Our question is at what pressure the density of Fe8Co7Ni (P4/mmm) reaches 8.516 g/cm³, allowing a tolerance of 0.020 g/cm³. To answer it, we run calculations with PBE in VASP. Only 0, 3, 6 and 9 GPa are available as settings for the runs, and any answer must be chosen from among them.

A first run at 0 GPa gives us 8.270 g/cm³.

With a value that is too low, we can use what physics tells us to pick the next setting. In this case pressure raises the density, which points toward 6 GPa, and that setting gives 8.521 g/cm³. That result is close enough to the target, 8.516 g/cm³, and the search ends after two runs.